# Which share of Se replaced by S gives MnPSe3 (single layer) the wanted work function

The question is at which share of Se replaced by S the work function of MnPSe3 (single layer) reaches 4.738 eV, within 0.007 eV. I answered it with PBEsol calculations in GPAW 26.7.0. Settings other than 0, 16.7, 66.7 and 100 % cannot be run.

The first setting is 100 %. The result is 5.027 eV.

With the first run at the limit of the range giving a value that was too high, every remaining setting lies on one side of it. Next in line was 16.7 %, which gave 4.738 eV.

That is within the tolerance of the target, so the search ends here.